## Which uniaxial strain along z gives InP (zinc blende) the pressure we want

The question is at which uniaxial strain along z the pressure of InP (zinc blende) reaches -1.23 GPa, within 0.10 GPa. I answered it with PBEsol calculations in the unnamed plane-wave code. Any run would have to use one of -3, -2.5, -2, -1.5, -1, -0.5, +0.5, +1, +1.5, +2, +2.5 and +3 %.

At -1 %, the first result is 0.68 GPa. Right now the value is too high. Since stretching a crystal lowers the pressure in it, I moved to -0.5 %. The value there is 0.34 GPa. A straight line through the last two runs reaches the target at about +1.81 %. The nearest available setting is +2 %, which gives -1.27 GPa. That result meets the target within the tolerance. No further runs are needed.